### Looking through crystals that contain boron for a set value of minimum direct gap

Runs with HSE03 in the unnamed code are made on 9 crystals that contain boron, one candidate at a time, to find one with a minimum direct gap of 1.90 eV to within 0.20 eV. The crystal structures had been relaxed beforehand with rVV10. Known values of mean atomic mass for all candidates:

| candidate | mean atomic mass (u) |
|---|---|
| BN (Fmm2) | 12 |
| AlBN2 (Amm2) | 16 |
| AlB5N6 (P-62m) | 14 |
| GaB3P2N2 (Pmm2) | 24 |
| BN (P6_3/mmc) | 12 |
| AlB5P6 (P-62m) | 22 |
| BAs (Fmm2) | 43 |
| AlB5As6 (P-62m) | 44 |
| GaB3As2N2 (Pmm2) | 35 |

For crystals that contain boron, earlier data show a smaller minimum direct gap mostly accompanying a higher mean atomic mass. That trend informs which candidate comes next. First up is BN (P6_3/mmc), which gives 4.69 eV. Since that is too high, GaB3As2N2 is run next for its higher mean atomic mass (35 u). It gives 1.72 eV. This crystal is the one sought, and the search ends.